This search covers 9 crystals of space group R3c. The goal is a volume per atom of 11.72 Å³, within 0.40 Å³. Each candidate is calculated in turn with PBEsol in SIESTA. The table below gives the known mean atomic mass of every candidate.

| candidate | mean atomic mass (u) |
|---|---|
| HgPbF3 | 92.96 |
| ZnGeO3 | 37.20 |
| BiFeO3 | 62.56 |
| YScO3 | 36.37 |
| NaNbSe3 | 70.56 |
| LiNbO3 | 29.57 |
| LiTaO3 | 47.18 |
| LiTaS3 | 56.81 |
| LiTaSe3 | 84.96 |

Candidates are chosen with one trend in mind. In earlier results for crystals of space group R3c, those with a higher mean atomic mass mostly show a larger volume per atom.

1. Candidate one is LiTaSe3. Its calculated volume per atom is 21.54 Å³.
2. This lies above the target. Next is LiTaO3, whose mean atomic mass is lower, at 47.18 u. Its result is 10.48 Å³.
3. From a straight line through the last two results, the mean atomic mass should be about 51.42 u. LiTaS3, with 56.81 u, is the nearest one left. It gives 18.56 Å³.

Result: none found. The mean atomic mass sought lies between 47.18 u and 56.81 u, judging by the search rule and the data gathered. Every candidate inside that window has already been tried. The best result belongs to LiTaO3, at 10.48 Å³.